The strain along [001] under uniaxial stress is sought at which HgTe (zinc blende) has a volume per atom of 33.829 Å³ within 0.009 Å³. Each run is a Stillinger-Weber calculation in LAMMPS 22 Jul 2025. Calculations are available only at 0, +0.8, +1.6 and +2.4 %.

At 0 %, the first result is 33.699 Å³.

With the value too low and given that stretching a crystal usually gives it more volume, the next run uses +1.6 %. It gives 33.825 Å³. This meets the target within the tolerance, and no further runs are needed.